I looked for the strain along [001] under uniaxial stress at which SiGe3 (Pmn2_1) has a volume per atom of 22.061 Å³, allowing 0.020 Å³ either way, using PBEsol in GPAW 26.7.0. As it stands, we can compute results at -0.75, 0, +0.75 and +1.5 % and at no other settings.

The starting point was +0.75 %, where the result was 22.249 Å³. It is known that stretching a crystal usually gives it more volume. As the value was too high, the next run used 0 %, and the result was 22.137 Å³. A linear estimate based on the last two runs gives about -0.51 %, so I took the nearest available setting, -0.75 %. It gave 22.048 Å³. As this is within the tolerance, no further runs were needed. The search took three runs in total.

All runs referred to so far appear in the table below, in the sequence in which they were performed.

| strain (%) | volume per atom (Å³) |
|---|---|
| 0.75 | 22.249 |
| 0 | 22.137 |
| -0.75 | 22.048 |